At which strain along [0001] under uniaxial stress does the band gap of Si3Ge3N8 (P-6) come to 5.505 eV, within 0.020 eV? Calculations with PBE0@PBE, run in GPAW, are used to answer this. The crystal structures had been relaxed with a different method, PBEsol, before these calculations. Runs can be performed at the following settings only: 0, +1, +2 and +3 %.

First, +2 % is tried, giving 5.282 eV. This lies below the target. For a second point, the run at +1 % gives 5.409 eV. A linear estimate from the last two runs puts the target near +0.2 %. The closest setting available is 0 %, which gives 5.506 eV. The target of 5.505 eV is met within the tolerance. The search is complete after three runs.

All runs described above are listed below in the order in which they were made.

```
strain (%)	band gap (eV)
2	5.282
1	5.409
0	5.506
```